## Which biaxial strain in the (001) plane gives RbMnCuS2 (I-4m2) the wanted band gap

At which biaxial strain in the (001) plane does RbMnCuS2 (I-4m2) have a band gap of 0.42 eV, within 0.01 eV? The calculations below, done with PBE in SIESTA, answer this. Settings other than -4.5, -3, -1.5 and 0 % cannot be run.

Run one, at 0 %: 0.55 eV. With the first run at the limit of the range giving a value that was too high, every remaining setting lies on one side of it. Next in line was -1.5 %, which gave 0.49 eV.

A straight line through the last two runs reaches the target at about -3.2 %. The nearest available setting is -3 %, which gives 0.44 eV. The last step went the right way but not far enough, so the next run is at -4.5 %, further on. It gives 0.38 eV. The search ends without a setting inside the tolerance. -4.5 % and -3 % are neighbours, and 0.42 eV falls between their results, yet both miss it. -3 % comes closest with 0.44 eV. Interpolating linearly between the two gives about -3.5 % for 0.42 eV.